The exercise asked at which pressure the mean nearest-neighbour distance of Zr2CS (P6_3/mmc) reached 2.4189 Å, within 0.0010 Å. Calculations with MACE-MPA-0 in MACE were used to answer it. Runs could be carried out only at 0, 2.5, 5 and 7.5 GPa, so the search was restricted to these settings.

A first run was made at 5 GPa. It gave 2.3993 Å.
Given a value that was too low, and given that pressure usually brings the atoms closer together, the search moved to 0 GPa. The calculation returned 2.4195 Å.
This was within the tolerance of the target, and the search ended after two runs.
By interpolation, the setting for exactly 2.4189 Å was about 0.15 GPa.